Using PBEsol in Quantum ESPRESSO, we calculate the substitution energy of 15 point defects in crystals that contain silicon one by one until a value of 1.2 eV, within 0.1 eV, turns up. We start from the distance to the site's neighbours of each candidate, known from earlier calculations:

| candidate | crystal structure | defect | mean distance to neighbours (Å) |
|---|---|---|---|
| FeCo2Si | Heusler | Ru-doped, cell of 32 atoms | 2.49 |
| HfSiS | P4/nmm | Zr-doped, −1% biaxial strain in the (001) plane, cell of 24 atoms | 2.71 |
| CoSi2 | fluorite | Au-doped, cell of 24 atoms | 2.50 |
| Li2MgSi | P-43m | Pt-doped, cell of 32 atoms | 2.57 |
| CaPtSi3 | I4mm | Ba-doped, cell of 25 atoms | 3.29 |
| WSiC2 | P3m1 | As-doped, −0.5% biaxial strain in the (0001) plane, cell of 32 atoms | 2.25 |
| SiSn7 | P-43m | Sb-doped, cell of 32 atoms | 2.90 |
| Si3GeO8 | Cmmm | F-doped, cell of 24 atoms | 2.00 |
| TiSiO4 | P2 | Nb-doped, cell of 36 atoms | 1.87 |
| Si3N4 | P6_3/m | C-doped, cell of 42 atoms | 1.81 |
| Si2PbC3 | P3m1 | Ga-doped, cell of 36 atoms | 2.07 |
| Zr3Ti2Si3 | P6_3/mcm | Ag-doped, cell of 32 atoms | 2.76 |
| SiC | wurtzite | P-doped, −0.75% biaxial strain in the (0001) plane, cell of 36 atoms | 2.15 |
| SiGeSn2O8 | Cmmm | Sb-doped, cell of 48 atoms | 2.05 |
| TiPd2WSi4 | P4/mmm | Cd-doped, cell of 32 atoms | 2.89 |

Earlier results for point defects in crystals that contain silicon point to a trend. A larger distance to the site's neighbours mostly comes with a lower substitution energy, so we pick candidates accordingly.

First up is C-doped Si3N4, which gives 3.8 eV.

The value is above the target. A larger distance to the site's neighbours is therefore sought, and Zr-doped HfSiS (2.71 Å) is calculated next, giving -0.2 eV.

The linear estimate from the last two results points to a distance to the site's neighbours near 2.40 Å. The nearest remaining crystal is Ru-doped FeCo2Si (2.49 Å), which gives 1.2 eV.

After three runs, Ru-doped FeCo2Si turns out to meet the target, with a value of 1.2 eV.